# Setting the shortest interatomic distance of AlRu (CsCl type) by varying the isotropic strain

Calculations with PBE in the unnamed plane-wave code are used to find the isotropic strain at which the shortest interatomic distance of AlRu (CsCl type) equals 2.668 Å within 0.005 Å. Only the settings -3, -2.5, -2, -1.5, -1, -0.5, 0, +0.5, +1, +1.5, +2, +2.5 and +3 % are available for calculation, and no values in between can be run.

At 0 %, the first calculation gives 2.602 Å.

It is known that stretching the lattice lengthens the bonds. Because the current value is too low, the next run used +3 % and obtained 2.680 Å.

A straight line through the last two runs reaches the target at about +2.54 %. The nearest available setting, +2.5 %, gives 2.667 Å.

That meets the target: at +2.5 %, the result is 2.667 Å, after three runs.